The search asks which of 11 crystals that contain antimony has a band gap of 0.919 eV, within 0.040 eV. The band gap is calculated with r2SCAN in VASP 6.6.1, one candidate at a time.

Values of the formation energy for all candidates, taken from earlier calculations, appear in the following table.

```
candidate	structure	formation energy (eV/atom)
B2SbP	P-4m2	0.06
AgSbTe2	P4_2/mmc	0.05
Sb2Se3	R-3m	0.12
Ga3InSb4	Pmm2	-0.22
Al4SbP3	Amm2	-0.55
BiSb	rock salt	0.05
Pb2SbI	P3m1	-0.35
Al6Sb3AsP2	Cm	-0.43
AlGaSbAs	Cm	-0.35
Ti4Co3IrSb4	P-43m	-0.73
Ga5SbAs2N4	P3m1	-0.23
```

For crystals that contain antimony, earlier results show that the formation energy and the band gap mostly move in opposite directions, with a higher formation energy usually meaning a smaller band gap. This pattern guided which candidates were tried. The search begins with AlGaSbAs, and the calculation gives 0.254 eV. To bring the value up, the search turns to Ti4Co3IrSb4, which has a lower formation energy of -0.73 eV/atom. Its result is 0.900 eV. That result matches the target of 0.919 eV, so this crystal is the one that was sought.